Here the task is to pick, out of 14 crystals of three elements, one whose minimum direct gap is 1.02 eV, within 0.20 eV. Each candidate is run separately with LDA in GPAW. Structures came from an earlier relaxation with PBEsol. Each candidate's mean atomic mass is already available and listed here.

\begin{tabular}{lrr}
\hline
candidate & structure & mean atomic mass (u) \\
\hline
ScBiO3 & cubic perovskite & 60 \\
BaGeO3 & P6\_3mc & 52 \\
Cd4Se3S & P-4m2 & 90 \\
TiSiO4 & I4\_1md & 23 \\
ScAl3O6 & Pm & 22 \\
CdSeO3 & Pnma & 48 \\
In6WO12 & R-3 & 56 \\
CuAsS2 & R3m & 51 \\
Zn2CdS3 & P3m1 & 57 \\
KTaO3 & R-3 & 54 \\
Li2CO3 & C2/m & 12 \\
CsAg2I3 & Cmcm & 122 \\
Zn3SeS2 & P3m1 & 57 \\
NbAgS3 & R3c & 59 \\
\hline
\end{tabular}

To pick the next candidate, it helps that earlier results for crystals of three elements show the minimum direct gap mostly falling as the mean atomic mass rises: a higher mean atomic mass tends to mean a smaller minimum direct gap.

First up is BaGeO3, which gives 3.53 eV. Since the result is above the target, I picked Cd4Se3S, with a higher mean atomic mass of 90 u, and got 0.45 eV. Too low. Moving to a lower mean atomic mass, the next candidate is ScBiO3 at 60 u, giving 1.00 eV. Close enough: this is the crystal that was wanted.